Finding the pressure that gives Si4Sn3C (Pm) the wanted volume per atom

For Si4Sn3C (Pm), we search for the pressure that gives a volume per atom of 21.83 Å³, within 0.03 Å³. Each run uses r2SCAN in VASP. We can run the calculations only at 0, 0.5, 1 and 2 GPa.

We begin with 0 GPa, which gives 21.96 Å³.

With the value too high, we turn to 0.5 GPa, because pressure lowers the volume per atom. This run gives 21.83 Å³. The result falls within the tolerance, and we stop after two runs.